# Which of the crystals of space group Immm reaches a chosen mean nearest-neighbour distance

Which of 15 crystals of space group Immm has a mean nearest-neighbour distance of 2.109 Å, within 0.040 Å? We calculate the mean nearest-neighbour distance with PET-MAD-S 1.6 in UPET, one candidate at a time.

The following table lists the mean atomic mass of each candidate, which is known beforehand.

```
candidate   mean atomic mass (u)
WMo3                         118
Ir3RuO8                       67
Y2InN3                        56
WSiGe2O8                      40
MgZr2TiBi2                   112
Sr2CaF6                       37
Pb3Se2S                      135
AgRu3                        103
Li3BrCl2                      29
Ge5SeS4                       57
Cs3BrCl2                      92
HfTi4N5                       44
ZrNbSi2                       60
CuAgAu2Sn2                   134
Ti2VC3                        30
```

Within crystals of space group Immm, a crystal with a higher mean atomic mass mostly also has a larger mean nearest-neighbour distance, according to earlier results. The choice of the next candidate rests on this.

We begin with Y2InN3, which gives 2.386 Å. Since the result exceeds the target, the next candidate has a lower mean atomic mass. We take Ti2VC3 (30 u) and find 2.125 Å. The result meets the target of 2.109 Å, so this crystal is the one sought.